Calculations with PBE0@PBE in GPAW 26.7.0 are used to find, among 11 crystals of space group Cm, a crystal with a band gap of 3.433 eV, within 0.200 eV. The candidates are treated one at a time. Prior to these calculations, the crystal structures were relaxed with PBEsol. Each candidate is listed below together with its mean atomic mass, which is already known.

```
candidate   mean atomic mass (u)
AlGaInAs3                  72.72
LaLuTaAsO8                 58.15
Zn3Cd3SeS5                 64.39
AlGaInP3                   50.74
Y3AlO6                     38.97
MgSnO3                     38.20
Rb2BrClO6                  38.23
Zn2SeS                     60.45
AlGa2Sb3                   88.62
Al2In3N5                   46.85
AlGaInSb3                  96.13
```

For crystals of space group Cm, previous results suggest that the mean atomic mass and the band gap tend to move in opposite directions: those with a higher mean atomic mass mostly have a smaller band gap. This serves as a guide in the present search.

Starting with LaLuTaAsO8, the calculated band gap is 5.100 eV.

The result is above the target, which points to a crystal with a higher mean atomic mass. For AlGa2Sb3, with a mean atomic mass of 88.62 u, the value obtained is 1.195 eV.

A linear estimate from the last two results puts the target near a mean atomic mass of 71.16 u. The closest remaining candidate is AlGaInAs3 (72.72 u), which yields 1.929 eV.

This value is too low, so a crystal with a lower mean atomic mass is considered next: Zn2SeS, whose mean atomic mass is 60.45 u. It gives 3.540 eV.

This crystal is therefore the one that was sought, and the search ends after four runs.